### Adjusting the pressure to set the density of NiSi2 (fluorite)

For NiSi2 (fluorite), the goal is a density of 5.05 g/cm³ within 0.01 g/cm³, and PET-MAD-S 1.6 calculations in UPET are used to find the pressure that achieves it. Runs were possible at 0, 1.5, 3 and 4.5 GPa and at no other settings, which limits the question to these points.

Starting at 0 GPa, the calculation returns 4.93 g/cm³. The value so far was too low. Because pressure raises the density, the next run used 1.5 GPa, which gave 4.97 g/cm³. A linear estimate from the last two runs points to about 4.5 GPa, so we run at 4.5 GPa, the closest available setting, and obtain 5.05 g/cm³. The result falls within the tolerance, which ends the search after three runs.